How I picked one of the crystals of space group P31m that contain nitrogen for its band gap

To find which of 12 crystals of space group P31m that contain nitrogen reaches a band gap of 3.7 eV (within 0.1 eV), I ran PBE in VASP on one candidate after another. For each candidate, the mean nearest-neighbour distance is known from earlier calculations and is shown below.

| candidate | mean nearest-neighbour distance (Å) |
|---|---|
| Ga6As3PN2 | 2.181 |
| TiAlN | 2.042 |
| Al2GaIn3N6 | 1.976 |
| TiWN | 2.082 |
| ZrAlN | 2.129 |
| Al3GaB2N6 | 1.715 |
| Sc3GaIn2N6 | 2.068 |
| HfAlN | 2.120 |
| ScAl2Ga3N6 | 1.944 |
| ScAl5N6 | 1.913 |
| B6P5N | 1.804 |
| Al2GaB3P3N3 | 1.780 |

Earlier results for crystals of space group P31m that contain nitrogen suggest that the band gap is mostly smaller when the mean nearest-neighbour distance is larger. That guided my choice.

1. The first run, on Sc3GaIn2N6, gives 1.5 eV.
2. To bring the value up, B6P5N is chosen for its smaller mean nearest-neighbour distance (1.804 Å). Result: 0.9 eV.
3. That result for B6P5N goes against the trend, so the mean nearest-neighbour distance alone doesn't decide it. I continued from this point. To bring the value up, Al3GaB2N6 is chosen for its smaller mean nearest-neighbour distance (1.715 Å). Result: 3.7 eV.

Al3GaB2N6 comes out at 3.7 eV, on target. In total I needed three runs.